Using SevenNet 0.13.0 with SevenNet-0, we calculate the shear modulus of 12 crystals that contain cobalt, one at a time, looking for a value of 44.15 GPa within 2.00 GPa. For each candidate the volume per atom is known from earlier work, and the values are shown below.

```
candidate            volume per atom (Å³)
Co3Cu3Sn2 (Pmm2)                     13.5
Fe2Co2Ni (R3m)                       11.2
Co7Rh3Ru2 (P321)                     12.3
Co2Ni2RuSi10 (I4mm)                  13.5
Co3NiIr2 (C2/m)                      12.2
MnCo9PdPt (P3m1)                     11.7
CoAuSn8 (C222)                       24.6
Co2Pt2Si3Ge (Pm)                     13.9
Al2CoCu (Heusler)                    12.2
CoCuAuSn (Pmmm)                      15.6
NbCo4Mo (F-43m)                      12.5
FeCoPt (Imm2)                        12.9
```

Earlier results for crystals that contain cobalt show that those with a larger volume per atom mostly have a lower shear modulus, and we use this to guide the choice.

1. For Co3NiIr2, the first candidate, the calculated shear modulus is 69.81 GPa.
2. Too high. A larger volume per atom should help, so CoCuAuSn is next, with a volume per atom of 15.6 Å³. It gives 17.15 GPa.
3. A linear estimate from the last two results suggests a volume per atom of about 13.9 Å³. Among those left, Co2Pt2Si3Ge is nearest, with 13.9 Å³. Its result is 42.79 GPa.

This is the crystal we were looking for, so the search stops here.